Among 10 films that contain phosphorus, the aim is to find a crystal with an electron affinity of 3.789 eV, within 0.060 eV. The calculations use optB88-vdW in CP2K and treat one candidate at a time. The crystal structures had been relaxed with r2SCAN before these calculations.

The table below collects the band gap of the candidates, as found in earlier calculations.

```json
[
  {"candidate": "Ga5AsP3N(100)", "crystal structure": "Imm2", "film": "3.8 Å", "band gap (eV)": 0.57},
  {"candidate": "Al2GaAsP2(11-20)", "crystal structure": "P3m1", "film": "3.9 Å", "band gap (eV)": 2.14},
  {"candidate": "Sr2Au2AsP(11-20)", "crystal structure": "P-6m2", "film": "4.4 Å", "band gap (eV)": 0.65},
  {"candidate": "Sr3P4(010)", "crystal structure": "Fdd2", "film": "8.6 Å", "band gap (eV)": 1.02},
  {"candidate": "InBP2(11-20)", "crystal structure": "R3m", "film": "5.4 Å", "band gap (eV)": 0.16},
  {"candidate": "Al3In2P5(11-20)", "crystal structure": "R3m", "film": "8.0 Å", "band gap (eV)": 1.51},
  {"candidate": "RhP2(100)", "crystal structure": "P2_1/c", "film": "15.8 Å", "band gap (eV)": 0.15},
  {"candidate": "AlGa3As2P2(010)", "crystal structure": "Cm", "film": "3.9 Å", "band gap (eV)": 1.85},
  {"candidate": "Ga4InP5(010)", "crystal structure": "Cm", "film": "7.8 Å", "band gap (eV)": 1.31},
  {"candidate": "Al4PN3(11-20)", "crystal structure": "P3m1", "film": "4.9 Å", "band gap (eV)": 1.52}
]
```

Since earlier results for films that contain phosphorus show that those with a larger band gap mostly have a smaller electron affinity, the band gap of each candidate offered a guide to where its electron affinity would lie. For the first candidate, Ga5AsP3N(100), the calculated electron affinity is 4.633 eV. This is above the target, and Ga4InP5(010) is chosen next for its larger band gap of 1.31 eV. It yields 4.244 eV. With the value too high, a candidate with a larger band gap follows. AlGa3As2P2(010), whose band gap is 1.85 eV, gives 3.859 eV. According to a straight line through the last two results, a band gap of about 1.95 eV should meet the target. The closest of the remaining crystals is Al2GaAsP2(11-20), with 2.14 eV, which gives 3.844 eV. This is the crystal sought, since its result meets the target of 3.789 eV.